### Choice of pressure for a target lattice parameter a of Si3Ge (Pmm2)

Target: a lattice parameter a of 3.850 Å for Si3Ge (Pmm2), within 0.003 Å. The pressure is varied, and each run is calculated with PBEsol in GPAW 26.7.0. The available settings are limited to 0, 1, 2, 3 and 4 GPa.

At 0 GPa, the first run yields 3.891 Å. Because pressure usually shortens the lattice parameters, a value that is too high points to the next setting, 2 GPa. It gives 3.863 Å. By linear estimate from the last two runs, the target lies at about 2.9 GPa. The run at 3 GPa, the nearest setting available, gives 3.850 Å. With the target of 3.850 Å met within tolerance, no further run is needed. The search took three runs.